Tuning the strain normal to the plane of AlInS3 (R3c) through the biaxial strain in the (0001) plane

To find out at which biaxial strain in the (0001) plane the strain normal to the plane of AlInS3 (R3c) equals -1.60 % to within 0.20 %, a series of SevenNet-0 calculations was run in SevenNet. Only the settings -2, -1, +1 and +2 % were available for the runs.

A first run was made at +1 % and gave -0.82 %. It is known that a crystal that is stretched in a plane usually gets thinner across it. As the current value was too high, this pointed towards +2 %, and that run returned -1.65 %. This value is sufficiently close to the target, and so no further runs were needed.